Goal: among 12 crystals that contain tin, one with a minimum direct gap of 0.421 eV, within 0.100 eV. Candidates run one by one with PBE+rVV10L in VASP. Relaxation of the structures was done earlier, with PBEsol.

Mean atomic mass is known for all candidates and listed here:

```
candidate  structure  mean atomic mass (u)
SnO2          rutile                  50.2
SnO2            Pbcn                  50.2
ZnAg2SnS4        I-4                  66.0
CdSnO3          C2/m                  55.8
Si5SnC6         P3m1                  27.6
Si4Ge5Sn          Cm                  59.4
Sn2CO6            C2                  38.4
Hf3SnO8        P-4m2                  65.2
Ca2SnO4         Pbam                  37.6
InCuSn2P4        I-4                  67.5
SrCaSn2O6     P4/mmm                  46.1
ZnAg2SnS4      I-42m                  66.0
```

Among crystals that contain tin, a higher mean atomic mass has mostly gone with a smaller minimum direct gap in earlier results. The choice follows this.

1. The first candidate, Sn2CO6, gives 1.811 eV.
2. This is too high, so a crystal with a higher mean atomic mass is taken next: CdSnO3, whose mean atomic mass is 55.8 u. It gives 0.536 eV.
3. Linear estimate from the last two results: mean atomic mass about 57.4 u. Closest remaining is Si4Ge5Sn, at 59.4 u, giving 0.550 eV.
4. The result for Si4Ge5Sn goes the wrong way. Mean atomic mass does not decide everything. Search goes on. To bring the result down, Hf3SnO8 was tried, having a higher mean atomic mass of 65.2 u. It gives 2.624 eV.
5. With Hf3SnO8 the result moved away from the target. So mean atomic mass is not all that counts, and the search continues. To bring the result down, ZnAg2SnS4 (I-4) was tried, having a higher mean atomic mass of 66.0 u. It gives 0.446 eV.

This crystal lies within tolerance of the target, and the search is complete.